Using PBEsol in CP2K, we look for the strain along [010] under uniaxial stress that brings the transverse strain of ScTaO4 (Cmmm) to 0.25 %, allowing a tolerance of 0.02 %. It should be kept in mind that the calculations were restricted to -2, -1, +1 and +2 %.

At +1 %, the initial run returns -0.11 %. The current value is too low, and the physics offers a clear guide here: a crystal that is stretched in one direction usually shrinks across it. Following this, the search turns to -2 %, where the value is 0.26 %. That result is close enough to the target, so no further runs are needed. In total the search took two runs.